Goal: a formation energy of −0.45 eV/atom, with a tolerance of 0.04 eV/atom. Candidates: 13 crystals that contain tantalum. Method: r2SCAN in VASP 6.6.1, one crystal per run. Earlier calculations give the mean nearest-neighbour distance of each candidate:

| candidate | structure | mean nearest-neighbour distance (Å) |
|---|---|---|
| TaCu | R-3m | 2.78 |
| TaAl2W3Mo2 | C2 | 2.57 |
| HfTaC2 | Pm | 2.26 |
| TiTaWSi6 | P2 | 2.53 |
| TiTaAl5Co | P4/mmm | 2.67 |
| Ta3NbN5 | Cm | 2.11 |
| ZrTaGe2 | P4/mmm | 2.66 |
| TaPbS2 | P6_3/mmc | 2.59 |
| TaAl10W | P312 | 2.75 |
| TiTa2WSi4 | Pmm2 | 2.61 |
| ZrTa2NbSi8 | Amm2 | 2.52 |
| TaNbVC2 | R3m | 2.14 |
| TaAlO4 | C2/m | 1.86 |

In earlier results on crystals that contain tantalum, mean nearest-neighbour distances and formation energies mostly rise together: a larger mean nearest-neighbour distance, a higher formation energy. That guides the choice. The first candidate is Ta3NbN5. Its formation energy comes out as −1.29 eV/atom. The last result is below the target, so the search moves to a larger mean nearest-neighbour distance. HfTaC2, with 2.26 Å, gives −0.99 eV/atom. Joining the last two results by a straight line points to a mean nearest-neighbour distance of roughly 2.53 Å. TiTaWSi6 lies nearest with 2.53 Å and yields −0.42 eV/atom. The search ends here, after three runs. This crystal is the one sought.